This search finds the strain along [1-100] under uniaxial stress for which the minimum direct gap of WSe2 (P6_3/mmc) equals 2.703 eV within 0.007 eV. Calculations: B3PW91, PySCF 2.15.1. Before the calculations, the structures were relaxed with PBE+D3(BJ). The search is limited to -1.6, -0.8, 0 and +0.8 %. Runs at other settings are not possible.

First run: 0 %, giving 2.609 eV. Below target. With only one run the direction is unclear, so we test +0.8 %, which gives 2.561 eV.

The linear estimate is about -1.57 %. We use -1.6 %, the nearest setting, and obtain 2.700 eV. That is close enough to 2.703 eV. The search stops after three runs.